**Searching among crystals of 5 elements for a chosen band gap**

The task is to find, among 10 crystals of 5 elements, a crystal with a band gap of 0.63 eV, within 0.06 eV. We calculate the band gap for one candidate after another, with LDA in SIESTA.

The table below lists the mean atomic mass of each candidate, which is already known.

| candidate | structure | mean atomic mass (u) |
|---|---|---|
| CsRbInAgCl6 | F-43m | 65.4 |
| Zr3Si4SnS2O14 | Pm | 33.0 |
| Ti4Pb2ClO9F | Cm | 47.3 |
| Al2In4Sb4PN | P-4m2 | 87.1 |
| Ti2PdPtSiGe | Pmm2 | 83.0 |
| NbW2MoTe3S5 | Pm | 91.6 |
| Mg2Zn3CdTe2Se4 | Cm | 77.4 |
| Al4Ga2In2Te3Se5 | Pm | 78.4 |
| BaSrZrNbO6 | P4mm | 50.5 |
| Cr2Ag6BrClO8 | P4mm | 55.3 |

In earlier results for crystals of 5 elements, crystals whose mean atomic mass is higher mostly have a band gap that is smaller. This gives us a reasonable order in which to try the candidates.

1. Our starting candidate is Al2In4Sb4PN. Its band gap turns out to be 0.00 eV.
2. Since the value is too low, the next candidate should have a lower mean atomic mass. We take CsRbInAgCl6, with 65.4 u, which gives 0.62 eV.

With this, the target of 0.63 eV is met, and the search among the crystals ends.